The target was an ionisation energy of 5.644 eV, within 0.100 eV, among 10 single layers. Each candidate was calculated separately with vdW-DF-C09 in SIESTA.

Earlier calculations had already given the mean nearest-neighbour distance of every candidate. These values were as follows.

| candidate | mean nearest-neighbour distance (Å) |
|---|---|
| MoO3 | 1.778 |
| SrBi2Te4 | 3.157 |
| TiBrN | 2.196 |
| GeSe | 2.562 |
| P | 2.252 |
| ZrHf2Se6 | 2.669 |
| In2SeS | 2.581 |
| GeTe | 2.753 |
| ZnMoO4 | 1.848 |
| CdI2 | 2.811 |

For single layers, earlier results showed that the ionisation energy was mostly lower where the mean nearest-neighbour distance was larger. The search made use of this.

The first candidate was CdI2, with an ionisation energy of 5.811 eV. The value lay above the target. SrBi2Te4, with a larger mean nearest-neighbour distance of 3.157 Å, was calculated next and gave 5.633 eV. The result matched the target of 5.644 eV within the tolerance, so this crystal was the one sought.